For WMoN2 (P3m1), the biaxial strain in the (0001) plane is to be found at which the density equals 12.39 g/cm³ within 0.03 g/cm³. Runs are made with PBE in the unnamed code. The available settings are restricted to -2, -1, 0, +1 and +2 %.

At +2 %, a value of 12.22 g/cm³ is obtained.

Because stretching a crystal usually lowers its density, a value that is too low indicates on which side the search should continue. Accordingly, 0 % is tried next, and 12.55 g/cm³ is obtained.

From a straight line through the two latest points, the target is expected at about +1.0 %. A run at +1 %, the nearest possible setting, gives 12.38 g/cm³.

With this result inside the tolerance, the search is complete after three runs.